The question is which thickness of a film with (110) faces gives SnS2 (I-42d) a mean nearest-neighbour distance of 2.361 Å, within 0.001 Å. It is answered by calculations with r2SCAN, carried out in VASP. Calculations are available only at the following settings: 7.8, 9.7, 11.7 and 13.6 Å.

The first setting tried is 9.7 Å, and the value there is 2.352 Å. That falls short of the target, but one point alone does not indicate which way to go. A second run at 11.7 Å gives 2.361 Å. This value is acceptable, being within the tolerance, and the search concludes with two runs in all.